The search concerns Zn5CdSe3S3 (Cm): which share of S replaced by Te gives a formation energy of −0.56 eV/atom, within 0.01 eV/atom? It is carried out with PET-OMAD-S in UPET. Runs can be performed at the following settings only: 0, 33.3, 66.7 and 100 %.

The search begins at 0 %, which gives −0.70 eV/atom.

The result from the first run, made at one end of the settings, is too low. The search is thus confined to one side, and 66.7 % follows. The value obtained is −0.56 eV/atom.

This result lies within the tolerance, so no further runs are needed. Total: two runs.